### Which of the crystals of space group P4mm that contain tungsten has the desired density of states near the Fermi level?

The question is which of 10 crystals of space group P4mm that contain tungsten has a density of states near the Fermi level of 0.92 states/eV per atom, within 0.03 states/eV per atom. The density of states near the Fermi level was calculated for one candidate at a time, with PBEsol in FLEUR MaX-R8.1. These values refer to structures relaxed beforehand with r2SCAN. For guidance, the table gives the known mean atomic mass of every candidate.

| candidate | mean atomic mass (u) |
|---|---|
| TaCo3Ru3W | 105.6 |
| Ti2W2SiGe | 94.0 |
| Ta3W3N4 | 115.0 |
| TiIrRuW | 131.2 |
| TiCuRuW | 99.1 |
| WMoSi3Ge | 72.8 |
| AlRhRuW | 103.7 |
| TiAgRuW | 110.2 |
| TaNbRu3W | 126.8 |
| Ta2NbRu4W | 130.4 |

As a guide, earlier results for crystals of space group P4mm that contain tungsten suggest that a higher mean atomic mass usually goes with a higher density of states near the Fermi level, and candidates are chosen on that basis.

For the first candidate, AlRhRuW, the density of states near the Fermi level comes out as 0.61 states/eV per atom. The value is too low. Moving to a higher mean atomic mass, the next candidate was TaNbRu3W, with 126.8 u, and it gave 0.86 states/eV per atom. That is too low, so the next candidate should have a higher mean atomic mass: Ta2NbRu4W, at 130.4 u. It gave 0.92 states/eV per atom. This is the crystal in question, and the search ends after three runs.